**Finding the share of Cr replaced by Mo that gives NbCr2 (cubic Laves) a chosen formation energy**

The aim here is a formation energy of 0.1123 eV/atom for NbCr2 (cubic Laves), to within 0.0080 eV/atom, by adjusting the share of Cr replaced by Mo. Each trial is a calculation with PET-OMat-S in UPET 0.3.1. The calculations can only be carried out at a fixed set of settings, namely 0, 25, 50, 75 and 100 %.

Starting at 0 %, the calculation returns −0.0432 eV/atom. The first run already used a setting at one end of the available range, and its result came out too low. That leaves only settings on one side to try, so the next run uses 50 %. It gives 0.0405 eV/atom.

If the result changed in a straight line, the target would lie at about 93 %. The run at 100 %, the nearest available setting, gives 0.1152 eV/atom. The target of 0.1123 eV/atom has now been reached closely enough, and the search finishes after three runs.